GeSe (Pnma): number of layers needed for a given minimum direct gap

GeSe (Pnma), minimum direct gap. Want 1.14 eV, within 0.01 eV. Will scan number of layers. SCAN calculations in GPAW. Structures were relaxed beforehand with a different method, rev-vdW-DF2. The available settings are 1, 2, 3 and 4 layers. Nothing in between can be run.

Run 1, at 3 layers, gives 1.08 eV. Too low. Probe at 4 layers to find the direction. It gives 1.06 eV.

Wrong direction. Next: 2 layers, on the other side. It gives 1.15 eV. Close enough to 1.14 eV. Search done after three runs.